The goal is a maximum zone-centre phonon frequency without LO shift of 504 cm⁻¹ for LiBiO2 (P4mm), give or take 3 cm⁻¹. The question is what biaxial strain in the (100) plane gets there. We use PBE+D3(BJ) calculations in VASP to find out. Runs were possible at a fixed set of settings only. These were 0, +1.5, +3 and +4.5 %.

At +4.5 %, the calculation gives 543 cm⁻¹. With +1.5 %, the value is 503 cm⁻¹. This setting comes next because the first run, at one end of the range, gave a value that was too high. Only one side was left to try.

The target is reached, and the search ends after two runs. The runs suggest, by interpolation, that 504 cm⁻¹ itself is reached at about +1.57 %.